The goal is the biaxial strain in the (001) plane that brings the maximum zone-centre phonon frequency without LO shift of PbZrO3 (P4mm) to 554.10 cm⁻¹, with a tolerance of 2.00 cm⁻¹. The runs use PBE in VASP. We can run calculations only at -2.25, -1.5, -0.75 and 0 %.

Starting at 0 %, the calculation gives 535.74 cm⁻¹. The first run uses a setting at the end of the available range and gives a value that is too low. Only settings on one side remain, so the next run uses -0.75 %, which gives 543.55 cm⁻¹. From a linear estimate on the last two points, the target lies at about -1.76 %. The run at the nearest setting, -1.5 %, gives 554.16 cm⁻¹. This lies within the tolerance of the target, so the search ends here.